Which of the crystals of space group P-3m1 meets a target elastic constant C33

Calculations with PET-OMAD-S in UPET search 9 crystals of space group P-3m1 for an elastic constant C33 of 156 GPa, within 10 GPa, one candidate at a time. Earlier calculations give the volume per atom of each candidate, as the table below lists.

```
candidate  volume per atom (Å³)
Ti4W5                    15.596
SnPb2S3                  25.006
Y3Si2Cl                  23.656
Al2CuPd                  15.739
NiCuSb2                  17.897
W2TeO9                   13.989
HfW2N3                   10.403
Hf2TiC3                  11.478
Na2HgCl3                 23.628
```

Earlier results indicate that, within crystals of space group P-3m1, the elastic constant C33 is mostly lower where the volume per atom is larger. This trend guides the selection. The first candidate is SnPb2S3, and its elastic constant C33 is 69 GPa. The value lies below the target, and Na2HgCl3, with a smaller volume per atom of 23.628 Å³, comes next. The calculation yields 40 GPa. The calculation for Na2HgCl3 departs from the target instead of approaching it. Other factors besides the volume per atom clearly play a part, and the search proceeds. Since the value is too low, the search moves to NiCuSb2, whose volume per atom is smaller at 17.897 Å³. Its result is 153 GPa. The search therefore ends with this crystal, after three runs.